Among 14 crystals of space group P4/mmm that contain oxygen, we look for one whose density is 6.514 g/cm³, give or take 0.100 g/cm³, using PBE in VASP to calculate one candidate after another. What is known in advance is the mean atomic mass of each candidate, given in the following table.

| candidate | mean atomic mass (u) |
|---|---|
| Ba2ZrSnO6 | 58 |
| CrWO6 | 41 |
| Bi4TeSO4 | 106 |
| Sr3Zr2NbO9 | 45 |
| PrTiSO2 | 51 |
| CaRuSeO2 | 50 |
| Sr3Hf2SnO9 | 59 |
| LiZr2PO6 | 32 |
| Ba2Sn3PbO9 | 65 |
| Sr2TiTaO6 | 50 |
| LaLuTi2O6 | 51 |
| CsYV2O6 | 42 |
| TeSeO2 | 60 |
| BaRuSO2 | 60 |

Among crystals of space group P4/mmm that contain oxygen, a higher mean atomic mass has mostly gone with a higher density in earlier results, and the search uses this to pick candidates. First up is Bi4TeSO4, which gives 8.994 g/cm³. That is too high, so the next candidate should have a lower mean atomic mass: Ba2Sn3PbO9, at 65 u. It gives 7.543 g/cm³. A straight line through the last two results puts the target at a mean atomic mass of about 36 u. Of the crystals left, LiZr2PO6 comes nearest, at 32 u, and gives 3.823 g/cm³. If the last two results are joined by a straight line, the target falls at a mean atomic mass of roughly 56 u. Of the remaining crystals, Ba2ZrSnO6 (58 u) is nearest, and it yields 6.460 g/cm³. This is the crystal the search was looking for, found after four runs.